This search covers 9 crystals of space group P4/mmm. The goal is an elastic constant C44 of 106 GPa, within 4 GPa. Each candidate is calculated in turn with PET-OMAD-S in UPET.

The table below lists the mean nearest-neighbour distance of each candidate. These values come from earlier calculations.

```
candidate  mean nearest-neighbour distance (Å)
Ta2Al5Ag                                 2.745
K2PdBr4                                  2.703
MgPd                                     2.729
NbAlRu2                                  2.643
V2SiC                                    2.247
Li2MgBi                                  3.064
ZrVC2                                    2.196
TiTaMo2                                  2.735
TaCo2Rh                                  2.597
```

For crystals of space group P4/mmm, earlier data link mean nearest-neighbour distance and elastic constant C44 in opposite directions. A larger mean nearest-neighbour distance mostly comes with a lower elastic constant C44. The search follows this link. The first candidate is TaCo2Rh. Its elastic constant C44 comes out as 183 GPa. The last result is too high. A larger mean nearest-neighbour distance should help, so Li2MgBi (3.064 Å) is calculated. It gives 26 GPa. The linear estimate for the mean nearest-neighbour distance is about 2.826 Å. Of the remaining crystals, Ta2Al5Ag is closest, at 2.745 Å. The value is 78 GPa. The last two results, joined by a straight line, suggest a mean nearest-neighbour distance of about 2.573 Å. NbAlRu2 is nearest among those left, at 2.643 Å. It gives 105 GPa. This crystal meets the target. No further candidates were checked.